### Selecting one of the crystals of space group C2/m by its shear modulus

We search 10 crystals of space group C2/m for a shear modulus of 36.4 GPa, within 7.0 GPa. Each candidate is calculated in turn with PET-MAD-S 1.6 in UPET. The following table gives the mean nearest-neighbour distance of every candidate. The values come from earlier calculations.

```
candidate     mean nearest-neighbour distance (Å)
ZrWSi4                                     2.6278
Hf2SiGeO8                                  1.8613
Cs2LaYZn2Te6                               2.9462
Sr2ZrAs4C                                  2.7617
W6Mo                                       2.7406
Ta3Al2C5                                   2.1501
Pb4Te2SeS                                  3.0984
Ag3SbTe4                                   2.8681
Hf5TiC6                                    2.2744
Li3Al2Bi2                                  2.8094
```

Earlier data on crystals of space group C2/m show a trend. A larger mean nearest-neighbour distance mostly comes with a lower shear modulus.

Ag3SbTe4 is calculated first. The shear modulus is 12.1 GPa.

Too low. Next is W6Mo, whose mean nearest-neighbour distance is smaller at 2.7406 Å. The result is 120.9 GPa.

A straight line through the last two results puts the target at a mean nearest-neighbour distance of about 2.8396 Å. Of those left, Li3Al2Bi2 is nearest, with 2.8094 Å. It gives 15.8 GPa.

This is too low. A crystal with a smaller mean nearest-neighbour distance is next: Sr2ZrAs4C, with 2.7617 Å. It gives 28.5 GPa.

The search ends without a match. Based on the results so far and the search rule, the wanted crystal should have a mean nearest-neighbour distance between 2.7406 Å and 2.7617 Å. No untried candidate falls in that range. The closest result was for Sr2ZrAs4C, at 28.5 GPa.